## The strain along [110] under uniaxial stress required for a chosen volume per atom in AlIn2As3 (I-4m2)

Our task is to locate the strain along [110] under uniaxial stress that brings the volume per atom of AlIn2As3 (I-4m2) to 26.214 Å³, within 0.010 Å³, by means of r2SCAN calculations in VASP. The search is restricted to the settings at which runs can be performed, namely -3, -2, -1 and 0 %.

The calculation at 0 %, our starting point, gives 26.455 Å³. Because stretching a crystal usually gives it more volume, a result that is too high tells us on which side of the current setting to look. The next run uses −2 % and yields 26.294 Å³. From a linear estimate based on the last two runs, the target should be reached at about −3.0 %. The run at −3 %, the nearest possible setting, gives 26.215 Å³. The result therefore meets the target within the tolerance. In total, three runs were needed.